### Finding a crystal with a chosen electron affinity among films with (11-20) faces that contain selenium

Which of 11 films with (11-20) faces that contain selenium has an electron affinity of 3.52 eV, within 0.02 eV? To find out, I calculated the electron affinity for one candidate at a time. I used HSE06 in VASP 6.6.1. Before these calculations, all structures were relaxed with r2SCAN. The table below lists the band gap of each candidate. These values come from earlier calculations.

| candidate | crystal structure | film | band gap (eV) |
|---|---|---|---|
| ZnHgSe2(11-20) | P3m1 | 4.1 Å | 2.88 |
| Zn4SeS3(11-20) | P3m1 | 7.7 Å | 3.66 |
| SnPb2Se3(11-20) | P-3m1 | 4.3 Å | 1.87 |
| InAgSe2(11-20) | R-3m | 3.9 Å | 3.30 |
| ZnCd4Te4Se(11-20) | R3m | 6.7 Å | 2.28 |
| Be4CdSe2S3(11-20) | R3m | 5.4 Å | 3.40 |
| ZnHgSeS(11-20) | R3m | 4.0 Å | 2.75 |
| In4CdP4Se(11-20) | R3m | 4.2 Å | 2.51 |
| HgSe(11-20) | wurtzite | 8.9 Å | 1.54 |
| Sn3Te2Se(11-20) | P-3m1 | 8.7 Å | 1.07 |
| CdPbTeSe(11-20) | R3m | 4.3 Å | 2.40 |

Among films with (11-20) faces that contain selenium, a larger band gap mostly goes with a smaller electron affinity. This is known from earlier results. It helps us choose the next candidate. First, ZnHgSeS(11-20) is calculated. The result is 3.63 eV. The value lies above the target. A crystal with a larger band gap is therefore next. This is ZnHgSe2(11-20), at 2.88 eV. The result is 3.53 eV. This crystal meets the target. No further candidates need to be checked.